We search 12 crystals that contain selenium for a density of 2.62 g/cm³, with a tolerance of 0.10 g/cm³, calculating one candidate at a time with r2SCAN in VASP.

The following table gives the known mean atomic mass for each candidate.

| candidate | structure | mean atomic mass (u) |
|---|---|---|
| Hf3Nb2Se10 | I4/mmm | 100.73 |
| YVSe4 | I4_1/amd | 75.96 |
| Hg5PbSe3S3 | Cm | 128.60 |
| LuPb2AsSe6 | P4/mmm | 113.81 |
| Li3AgSe2 | R-3m | 47.77 |
| MgCdHg8Se10 | P3m1 | 126.56 |
| Zn6TeSeS4 | P3m1 | 60.59 |
| NaAlSeS | R3m | 40.25 |
| AgPSe | Pnma | 72.61 |
| Mg2TeSe | R-3m | 63.80 |
| HgCdSe2 | Pmn2_1 | 117.74 |
| LiNbSe3 | C2/m | 67.35 |

For crystals that contain selenium, previous calculations suggest that the mean atomic mass and the density tend to rise together. We choose the next candidate on that basis.

The first candidate is Hg5PbSe3S3, whose density comes out at 7.36 g/cm³. This is too high, so the next candidate should have a lower mean atomic mass: NaAlSeS, with 40.25 u. It gives 2.63 g/cm³. That matches the target of 2.62 g/cm³ within the tolerance, and the search is complete after two runs.